## Which of the single layers that contain sulfur has the wanted density of states near the Fermi level

The candidates are 10 single layers that contain sulfur. The goal is a density of states near the Fermi level of 0.245 states/eV per atom, within 0.020 states/eV per atom. We calculate the density of states near the Fermi level of one candidate after another, with LDA in CP2K 2026.2.

The mean nearest-neighbour distance of every candidate is known from earlier calculations. Here they are.

| candidate | mean nearest-neighbour distance (Å) |
|---|---|
| SiSnTe2S2 | 2.48 |
| Sn4Te2SeS5 | 2.62 |
| MgSiS3 | 2.35 |
| TiSnSe2S2 | 2.49 |
| Ti3Se4S2 | 2.43 |
| In2TeSeS | 2.69 |
| VMoS4 | 2.33 |
| NaGaSeS | 2.55 |
| MoS2 | 2.39 |
| NiSBr | 2.27 |

The rule for single layers that contain sulfur is simple. A larger mean nearest-neighbour distance mostly comes with a lower density of states near the Fermi level. So mean nearest-neighbour distance guides the search.

We begin with Ti3Se4S2 and get 0.271 states/eV per atom. The value is too high. A larger mean nearest-neighbour distance should help, so we try SiSnTe2S2 (2.48 Å). It gives 0.319 states/eV per atom. The rule of thumb did not hold for SiSnTe2S2. Its result moved away from the target. The mean nearest-neighbour distance is not all that counts. The search goes on. As the value is too high, I went on to NaGaSeS, whose mean nearest-neighbour distance of 2.55 Å is larger. The calculation gives 1.260 states/eV per atom. NaGaSeS went the wrong way, against the rule of thumb. The mean nearest-neighbour distance alone does not decide the result. We continue. Since the result lies above the target, the next candidate should have a larger mean nearest-neighbour distance. The choice is In2TeSeS (2.69 Å), giving 0.243 states/eV per atom. This crystal matches the target. The search ends.